Finding the thickness of a film with (100) faces that gives Al2CuAgTe4 (I-42m) the wanted mean nearest-neighbour distance

This entry searches for the thickness of a film with (100) faces at which the mean nearest-neighbour distance of Al2CuAgTe4 (I-42m) is 2.5633 Å, allowing 0.0020 Å. PBEsol calculations in the unnamed code supply the values. The calculations can be set up at 6.1, 9.1, 12.1 and 15.2 Å, and at no other settings.

At 12.1 Å the result is 2.5565 Å. That is too low. With one run it is not yet clear which way to go, so a second run is made at 6.1 Å. It gives 2.5253 Å.

The last step went the wrong way, so the next run is at 15.2 Å, on the other side. It gives 2.5627 Å. The result is within the tolerance, so no further runs are needed. The search took three runs in total.